Using VASP at the PW91 level, we searched for the pressure giving Li5BrCl4 (I4/mmm) a minimum direct gap of 6.242 eV, within 0.006 eV. We can carry out calculations at 0, 4, 8, 12 and 16 GPa, and at no other settings.

We started at 0 GPa, which gives 5.841 eV. Starting from an extreme setting gave a value below the target. That leaves only the settings on one side, and 8 GPa comes next, at 6.244 eV. That falls within the tolerance, which ends the search after two runs. An interpolation puts exactly 6.242 eV at about 7.96 GPa.